# Selecting a crystal by formation energy from crystals that contain niobium

This search looks for a crystal with a formation energy of -1.17 eV/atom, within 0.09 eV/atom, among 15 crystals that contain niobium. Each candidate in turn gets a PBE calculation in Quantum ESPRESSO 7.5. The table below collects the mean nearest-neighbour distance of the candidates from earlier calculations.

| candidate | mean nearest-neighbour distance (Å) |
|---|---|
| Nb3AlGa2N8 (Pm) | 1.928 |
| TaNb2N3 (Amm2) | 2.208 |
| NbAl (WC type) | 2.874 |
| NbWO5 (Amm2) | 1.928 |
| NbMo5N6 (P-3m1) | 2.182 |
| CaZrNbPbO6 (F-43m) | 2.199 |
| Nb2VSi5Ge (I4mm) | 2.643 |
| TiNbAl2Co4 (P-4m2) | 2.521 |
| TaNb2N3 (P-62m) | 2.208 |
| NbW4 (R-3m) | 2.762 |
| NbCrN2 (P3m1) | 1.930 |
| KNb2CuO6 (R32) | 2.074 |
| Nb3Al5 (Pmmm) | 2.763 |
| NbAlPb2O6 (Pmm2) | 2.040 |
| Ba3SrSc2Nb2O12 (P4mm) | 2.175 |

The choice follows a trend in earlier results for crystals that contain niobium: where the mean nearest-neighbour distance is larger, the formation energy is mostly higher as well.

First, we calculate NbWO5 and obtain -2.32 eV/atom. This is too low, so the next candidate has a larger mean nearest-neighbour distance: TaNb2N3 (Amm2), at 2.208 Å. It gives -1.12 eV/atom. The search therefore ends with this crystal as the one sought.